# Finding the pressure that gives AlGa3P4 (Amm2) the wanted lattice parameter a

Using PBEsol in ABINIT 10.8.3, we look for the pressure at which AlGa3P4 (Amm2) reaches a lattice parameter a of 3.7965 Å, allowing 0.0040 Å either way. Only a fixed set of settings is available for runs, namely 0, 1.5, 3, 4.5 and 6 GPa.

We start at 6 GPa and get 3.7784 Å. So far the result is too low. The physics helps here: pressure usually shortens the lattice parameters. Following that, we go to 4.5 GPa, which gives 3.7960 Å. This falls inside the tolerance, so the search is finished.